The question is which of 12 crystals that contain lithium reaches a Debye temperature of 176 K, within 10 K. Each candidate is calculated in turn, with r2SCAN+D3(BJ) in GPAW 26.7.0.

The table gives the known mean atomic mass of each candidate.

| candidate | mean atomic mass (u) |
|---|---|
| Li6IBrCl4 (Cmmm) | 32.52 |
| Li3BrCl2 (I4/mmm) | 28.60 |
| LiPSe2 (Cc) | 48.96 |
| LiInS2 (I-42d) | 46.47 |
| LiZnP (half-Heusler) | 34.43 |
| LiHg (CsCl type) | 103.77 |
| Li2Se (antifluorite) | 30.95 |
| LiMg2Hg (Heusler) | 64.03 |
| LiMg2Ag (Heusler) | 40.86 |
| Li2S (antifluorite) | 15.31 |
| Li3P (Fm-3m) | 12.95 |
| LiMg (CsCl type) | 15.62 |

Earlier data on crystals that contain lithium: mean atomic mass and Debye temperature mostly move in opposite directions. So a higher mean atomic mass points to a lower Debye temperature. This guides the selection. First candidate: LiMg. Its Debye temperature comes out at 467 K. Above the target. Next candidate: LiPSe2, with a higher mean atomic mass of 48.96 u. Result: 256 K. A straight line through the last two results puts the target at a mean atomic mass of about 61.60 u. Of the candidates left, LiMg2Hg comes nearest with 64.03 u, and it gives 307 K. LiMg2Hg moved the value away from the target, against the rule of thumb. The mean atomic mass alone does not decide the result. The search continues. Since the result is too high, we moved to a higher mean atomic mass and calculated LiHg (103.77 u), obtaining 182 K. It matches 176 K within the tolerance. The search ends with this crystal.